We look for a bulk modulus of 93.06 GPa, within 4.00 GPa, among 11 crystals that contain lead. One crystal is calculated at a time. The method is PET-MAD-S 1.6, and the program is UPET 0.3.1. The following values of the volume per atom were calculated earlier. There is one per candidate.

| candidate | volume per atom (Å³) |
|---|---|
| PtPb2 (fluorite) | 25.84 |
| Si7Pb (I-42m) | 22.24 |
| Pb2SeS (P4/mmm) | 28.16 |
| GaPb2SbO6 (P4/mmm) | 12.57 |
| NbPb2 (P6_222) | 23.19 |
| CaZrGa2Pb2 (Amm2) | 24.67 |
| Pb2SeS3 (Fmm2) | 24.84 |
| Pb6Te3Se2S (Cm) | 31.81 |
| Pb4TeSeS2 (P2/m) | 29.50 |
| Ge3Sn5Pb2 (Cm) | 32.76 |
| Pt5PbSb (P4/mmm) | 18.37 |

The choice of candidate relies on earlier results for crystals that contain lead. In those results, the bulk modulus is mostly lower where the volume per atom is larger.

1. The first candidate is Pt5PbSb. Its bulk modulus comes out as 150.66 GPa.
2. The last result is too high. A larger volume per atom should help, so PtPb2 (25.84 Å³) is calculated. It gives 70.08 GPa.
3. The linear estimate for the volume per atom is about 23.71 Å³. Of the remaining crystals, NbPb2 is closest, at 23.19 Å³. The value is 91.83 GPa.

The value for NbPb2, 91.83 GPa, is within the tolerance. The search is complete.